## A target maximum zone-centre phonon frequency without LO shift for TaAl3 (I4/mmm): search over the biaxial strain in the (110) plane

The maximum zone-centre phonon frequency without LO shift of TaAl3 (I4/mmm) is to be brought to 413 cm⁻¹, within 5 cm⁻¹. The required biaxial strain in the (110) plane is found by runs with PBEsol, done in VASP 6.6.1. Calculations can be carried out at -3.6, -2.4, -1.2 and 0 %, and at no other settings.

The search is started at 0 %. The result is 360 cm⁻¹.

Too low a value was returned by the first run. That run had been made at an extreme setting. For this reason the remaining candidates all lie on one side, and -2.4 % is taken next. The result is 405 cm⁻¹.

The last step went the right way, but not far enough. So -3.6 % is tried, further on. It gives 428 cm⁻¹.

The target of 413 cm⁻¹ is bracketed by -3.6 % and -2.4 %. These settings are neighbours, so nothing lies between them. Neither result is within the tolerance. -2.4 % gives the closest value, 405 cm⁻¹. The estimate from a straight line between the two is about -2.8 %.